Strain along [001] under uniaxial stress and the uniaxial stress of Cd2SeS (P4/mmm)

We seek the strain along [001] under uniaxial stress at which Cd2SeS (P4/mmm) has a uniaxial stress of -1.757 GPa, within 0.200 GPa. The answer comes from PBEsol calculations in VASP 6.6.1. Only the settings -1.6, -0.8, +0.8 and +1.6 % are available for runs.

A first run at +0.8 % gives 0.859 GPa. The value so far is too high. It is known that more stretching needs more tensile stress. The next run therefore used -0.8 % and gave -0.842 GPa. A linear estimate from the last two runs points to about -1.66 %. We run the closest setting, -1.6 %, and get -1.667 GPa. This is close enough to the target of -1.757 GPa. The search stops here.